Finding the strain along [1-100] under uniaxial stress that gives ZnCdO2 (P3m1) a target transverse strain

Here we search for the strain along [1-100] under uniaxial stress that brings the transverse strain of ZnCdO2 (P3m1) to 0.171 % within 0.030 %, using MACE-MPA-0 in MACE 0.3.16. We can only run the calculation at the following settings: -1, -0.5, +0.5 and +1 %.

At +0.5 %, the starting point, the result is -0.177 %.

The value so far is too low. Since a crystal that is stretched in one direction usually shrinks across it, the next run uses -0.5 %, which gives 0.173 %.

That is within the tolerance, and the search ends here.

To hit 0.171 % exactly, interpolation between the runs suggests about -0.494 %.